We look for a crystal among 10 crystals of space group Cm that contain phosphorus whose minimum optical phonon frequency is 141 cm⁻¹, within 4 cm⁻¹. The minimum optical phonon frequency is calculated with PET-OMAD-S, using UPET, for one candidate after the other. The following table shows the known mean atomic mass of each candidate.

| candidate | mean atomic mass (u) |
|---|---|
| Al6As5P | 47 |
| Ga5In2Sb5P2 | 89 |
| In4AsP3 | 78 |
| Al6Sb2As3P | 55 |
| Al8AsP7 | 32 |
| B6AsP5 | 25 |
| In6SbP5 | 80 |
| AlGa7As5P3 | 61 |
| Ga3In3Sb5P | 99 |
| GaB4P5 | 27 |

Among crystals of space group Cm that contain phosphorus, earlier results suggest that the minimum optical phonon frequency is mostly lower when the mean atomic mass is higher. The search makes use of this trend.

The first candidate is In4AsP3, with a minimum optical phonon frequency of 49 cm⁻¹. Too low. The next choice is B6AsP5, with a lower mean atomic mass of 25 u, and it yields 154 cm⁻¹. The linear estimate from the last two results is a mean atomic mass of about 32 u. The closest remaining candidate is Al8AsP7, with 32 u, and it yields 62 cm⁻¹. Drawing a straight line through the previous two points, the target should be near a mean atomic mass of 26 u. The nearest remaining candidate is GaB4P5, at 27 u, which gives 116 cm⁻¹. After four runs, the search ends without a match. From the results so far and the rule that guided the search, the crystal we are looking for should have a mean atomic mass between 25 u and 27 u. However, none of the untried candidates falls in that range. The closest result was that of B6AsP5, at 154 cm⁻¹.